**Search over strain along [100] under uniaxial stress for a target mean nearest-neighbour distance in Zr2SiGeO8 (I-4)**

The search described below seeks the strain along [100] under uniaxial stress at which Zr2SiGeO8 (I-4) has a mean nearest-neighbour distance of 1.7663 Å, within 0.0006 Å, with every run done with rigid-ion Morse in LAMMPS. Runs are available at -1.6, -0.8, 0, +0.8 and +1.6 % and at no other settings, which means the setting in question can only be one of these.

The search begins at 0 %, where the result is 1.7708 Å. It is known that stretching a crystal usually moves its atoms apart. With the current value too high, this pointed the search toward -0.8 %, and the run there gave 1.7679 Å. A linear estimate from the last two results places the target near -1.24 %. The closest setting available is -1.6 %, where the value is 1.7650 Å. The settings -1.6 % and -0.8 % sit next to each other and their results enclose 1.7663 Å, but both fall outside the tolerance. Of the two, -1.6 % comes closest, at 1.7650 Å. A straight line drawn between the results meets the target at roughly -1.24 %.

For reference, the runs discussed so far are listed below in chronological order.

```
strain (%)  mean nearest-neighbour distance (Å)
0                                        1.7708
-0.8                                     1.7679
-1.6                                     1.7650
```